### Matching a wanted band gap among crystals that contain magnesium

My aim was a crystal with a band gap of 4.190 eV, within 0.100 eV, chosen from 10 crystals that contain magnesium. I calculated each candidate's band gap in turn with PBEsol0 in VASP. All structures were first relaxed with r2SCAN, and the calculations start from those. The mean atomic mass is already known for all candidates, as listed here:

| candidate | mean atomic mass (u) |
|---|---|
| MgTiO3 (P4mm) | 24.03 |
| MgHfO3 (P4mm) | 50.16 |
| MgSe (rock salt) | 51.64 |
| Mg3FeSi2O8 (Pmc2_1) | 22.35 |
| MgWPb2O6 (Fm-3m) | 71.85 |
| Li2MgGeSe4 (I-42m) | 53.34 |
| MgSiO3 (P2_1/c) | 20.08 |
| Mg2TeSe (P4/mmm) | 63.80 |
| MgHgTeSe (R3m) | 107.87 |
| Ba2MgWO6 (Fm-3m) | 57.88 |

To pick the next candidate, I leaned on a pattern seen in earlier results for crystals that contain magnesium: where the mean atomic mass is higher, the band gap is mostly smaller.

The search opens with Mg2TeSe, whose band gap turns out to be 2.027 eV. That is too low, so next comes a crystal with a lower mean atomic mass: MgTiO3, with 24.03 u. It gives 5.449 eV. That is too high, so next comes a crystal with a higher mean atomic mass: MgHfO3, with 50.16 u. It gives 4.223 eV. With this, the search is over: this crystal is the one I was after.